To find which of 9 films with (001) faces has an electron affinity of 0.6 eV within 0.1 eV, candidates are calculated singly with MS2 in VASP 6.6.1. Structures used here come from an earlier relaxation with PBEsol.

Earlier calculations provide the band gap of all candidates. They are listed here.

\begin{tabular}{lrrr}
\hline
candidate & crystal structure & film & band gap (eV) \\
\hline
Sr2PbSe3(001) & – & 9 Å, Sr at the surface & 1.349 \\
MgS(001) & rock salt & 7.8 Å & 3.311 \\
RbTcO4(001) & I4\_1/a & 6.5 Å & 3.865 \\
Bi2Se3(001) & Pnma & 11.4 Å & 1.246 \\
ZnO(001) & rock salt & 10.7 Å & 0.833 \\
WPbO4(001) & I4\_1/a & 11.9 Å & 2.985 \\
Si5Se2O8(001) & – & 9 Å, Se at the surface & 2.821 \\
Na2Li3F5(001) & – & 10 Å, Na at the surface & 5.942 \\
Mg2PbSe3(001) & – & 9 Å, Mg at the surface & 0.592 \\
\hline
\end{tabular}

Earlier results for films with (001) faces show that those with a larger band gap mostly have a smaller electron affinity. This trend guided the choice of candidates.

The first candidate is WPbO4(001), with an electron affinity of 4.2 eV.

The result exceeds the target. Na2Li3F5(001), whose band gap is larger at 5.942 eV, follows and gives 0.6 eV.

This crystal satisfies the target, and no further candidates are needed.